### Ba2I2O (Cmmm): finding the strain along [010] under uniaxial stress that gives a target density

This section finds the strain along [010] under uniaxial stress that gives Ba2I2O (Cmmm) a density of 4.995 g/cm³, within 0.004 g/cm³. All runs used PBE as implemented in Quantum ESPRESSO 7.5. Only -2, -1, 0, +1 and +2 % are available as settings for the runs.

A first calculation at 0 % yields 5.007 g/cm³. The current result is too high. Because stretching a crystal usually lowers its density, the search moved to +2 %, which gave 4.963 g/cm³. A straight line through the last two runs reaches the target at about +0.5 %. The nearest available setting is +1 %, which gives 4.985 g/cm³. Neither 0 % nor +1 % gives a result within the tolerance, although the two settings are neighbours and the target of 4.995 g/cm³ lies between their results. The best result is 4.985 g/cm³, for +1 %. A straight line through both results reaches the target at roughly +0.5 %.